Exercise: screening films with (11-20) faces by electron affinity

Among 10 films with (11-20) faces, one with an electron affinity of 1.157 eV, within 0.090 eV, is to be found. Candidates are calculated one by one with HSE06@PBE in GPAW. These calculations start from structures that had already been relaxed with PBEsol.

For each candidate, the band gap is available from earlier calculations, as listed here.

\begin{tabular}{lrrr}
\hline
candidate & crystal structure & film & band gap (eV) \\
\hline
Cd2TeSe(11-20) & R3m & 11.1 Å & 1.9 \\
LaYO3(11-20) & P-3m1 & 5.7 Å & 3.8 \\
Al4Ga2Sb3As3(11-20) & – & 9 Å, As at the surface & 1.4 \\
Ag2IBr(11-20) & R3m & 6.7 Å & 3.0 \\
K2Be2AsP(11-20) & P-6m2 & 7.6 Å & 2.3 \\
MgZn3Se2S2(11-20) & P3m1 & 7.8 Å & 3.5 \\
CdPbSeS(11-20) & R3m & 8.0 Å & 2.2 \\
AlBAsN(11-20) & R3m & 8.1 Å & 1.3 \\
AlBP2(11-20) & P3m1 & 7.0 Å & 1.9 \\
AlGaInN3(11-20) & P3m1 & 8.1 Å & 2.0 \\
\hline
\end{tabular}

Since earlier results for films with (11-20) faces show the electron affinity mostly falling as the band gap rises, we choose candidates with this in mind. The first candidate is Cd2TeSe(11-20), and its electron affinity comes out as 3.957 eV. This is too high, so we turn to a crystal with a larger band gap: LaYO3(11-20), with 3.8 eV. It gives 1.205 eV. This is the crystal we were looking for, so the search ends after two runs.